We sought, among 12 crystals that contain gallium, one with a minimum direct gap of 1.912 eV, within 0.050 eV. The minimum direct gap was calculated for one candidate at a time, using LDA in SIESTA 5.4.2. The crystal structures used here had previously been relaxed with PBE. The table below lists the known mean atomic mass of each candidate.

| candidate | structure | mean atomic mass (u) |
|---|---|---|
| Ga3AlN4 | C2/m | 36.52 |
| AlGaIn2P4 | R3m | 56.28 |
| GaIn2P3 | I-4m2 | 65.38 |
| AlGa6N7 | C2/m | 38.81 |
| Sc4GaInN6 | C2/m | 37.37 |
| ScGa2BP4 | Pm | 39.89 |
| Al2Ga3As5 | Imm2 | 63.77 |
| Al2Ga3InN6 | P-4m2 | 38.50 |
| Al2Ga3In3N8 | Cm | 44.98 |
| Al2GaInO6 | Cm | 33.45 |
| ScGaN2 | P3m1 | 35.67 |
| Ga7AsP6 | Imm2 | 53.49 |

Earlier results for crystals that contain gallium show that those with a higher mean atomic mass mostly have a smaller minimum direct gap, and this trend guided the choice of candidates.

With AlGaIn2P4 as the first candidate, the minimum direct gap is 0.694 eV. The result falls short of the target. Moving to a lower mean atomic mass, we calculated Al2GaInO6 (33.45 u) and obtained 1.884 eV. The search among crystals stopped here, with the sought crystal identified after two runs.